We search 13 crystals that contain sulfur for a density of states near the Fermi level of 0.47 states/eV per atom within 0.02 states/eV per atom, running r2SCAN in VASP 6.6.1 on one candidate after another. The structures are relaxed with r2SCAN+rVV10 first and then used as they are. The following table gives the mean atomic mass of every candidate.

```
candidate  structure  mean atomic mass (u)
Re2Te2SeS       P3m1                   123
PtMoS4          C2/m                    70
Ga2Ge2S5       P-3m1                    49
Ti2CS2        I4/mmm                    34
VS2           P6_3mc                    38
WSnS4           P2/m                    72
MoS2          P6_3mc                    53
MoS2            R-3m                    53
HgS        rock salt                   116
PtWS4           P2/m                    85
ReSnS4          P2/m                    72
PtReS4          C2/m                    85
VPtS4           P2/m                    62
```

Within crystals that contain sulfur, a higher mean atomic mass mostly means a higher density of states near the Fermi level, as earlier results show. This trend steers the selection.

Starting with VS2, we obtain 0.37 states/eV per atom.

Too low. The next choice is MoS2 (R-3m), with a higher mean atomic mass of 53 u, and it returns 0.45 states/eV per atom.

This crystal satisfies the target of 0.47 states/eV per atom within the tolerance, and the search closes after two runs.